Among 12 crystals that contain nickel, one with a mean nearest-neighbour distance of 2.513 Å, within 0.020 Å, is sought. Each candidate gets its own PET-OMAD-S calculation in UPET 0.3.1.

Candidates with their known mean atomic mass:

```
candidate              mean atomic mass (u)
CoNiSi4 (P4/mmm)                         38
ZrNiCu (P-62m)                           71
NiSb (NiAs type)                         90
TiNiSn (half-Heusler)                    75
TiAlNi2 (Heusler)                        48
HfNi2Sn (Heusler)                       104
Ni6Pt2Si7Ge (Pm)                         63
NiPtSi (P6_3/mmc)                        94
Ni3PtSi3Ge (Pm)                          66
HfNi (Cmcm)                             119
Ni5Pd2IrSi8 (Pm)                         58
InNiBi (half-Heusler)                   127
```

Earlier results for crystals that contain nickel show that those with a higher mean atomic mass mostly have a larger mean nearest-neighbour distance. This guides the choice.

First candidate: NiSb, with a mean nearest-neighbour distance of 2.567 Å.

Since the value is too high, ZrNiCu is tried next for its lower mean atomic mass of 71 u. It gives 2.511 Å.

This is the crystal sought, and the search ends.